Which strain along [1-100] under uniaxial stress gives V3Ag2TeS6 (P-62m) a volume per atom of 18.198 Å³, within 0.020 Å³? This is found by calculation, with PET-OMat-S in UPET. The available settings are -2.4, -1.2, 0, +1.2 and +2.4 %, and no others.

First run at 0 %: the result is 17.969 Å³. So far the result is too low. It is known that stretching a crystal usually gives it more volume. The search therefore moves to +1.2 %, which gives 18.076 Å³. On a linear estimate the target lies at about +2.6 %. The nearest setting that can be used is +2.4 %. It gives 18.184 Å³. That is within the tolerance, so the search ends here.

Table of runs, in order of calculation.

| strain (%) | volume per atom (Å³) |
|---|---|
| 0 | 17.969 |
| 1.2 | 18.076 |
| 2.4 | 18.184 |